Biaxial strain in the (0001) plane required for a target in-plane stress in Hf2AlW2C3 (P-3m1)

At which biaxial strain in the (0001) plane does the in-plane stress of Hf2AlW2C3 (P-3m1) come to −14.93 GPa, within 1.00 GPa? Calculations with r2SCAN in VASP are used to answer this. Only the following settings can be computed: -3, -1.5, +1.5 and +3 %.

Starting at −1.5 %, the result is −7.23 GPa.

The next run uses −3 % and gives −15.15 GPa. It was chosen because the value so far is too high and more stretching needs more tensile stress.

This run is within the tolerance. No further settings are tried.

From interpolation between the calculated points, −14.93 GPa corresponds to roughly −2.96 %.